## Adjusting the thickness of a film with (001) faces to set the ionisation energy of SiO2 (P4_12_12)

Using r2SCAN in VASP, we look for the thickness of a film with (001) faces that gives SiO2 (P4_12_12) an ionisation energy of 7.89 eV, within 0.03 eV. The crystal structures had been relaxed beforehand with another method, PBEsol. Only a discrete set of settings can be examined here, namely 5.3, 7, 8.8 and 10.6 Å.

The first run, at 10.6 Å, gives 8.41 eV. A value that is too high at the very edge of the range leaves only one side to search. Of the settings on that side, 8.8 Å comes next. It gives 8.40 eV. The last step went the right way but not far enough, so the next run is made further on, at 7 Å. It gives 8.39 eV. The direction was right but the distance too small. The next run, at 5.3 Å, gives 7.91 eV. The target of 7.89 eV is thus met within the tolerance, and the search ends.

All runs discussed so far are collected in the following table, in the order in which they were carried out.

```
thickness (Å)  ionisation energy (eV)
10.6                             8.41
8.8                              8.40
7                                8.39
5.3                              7.91
```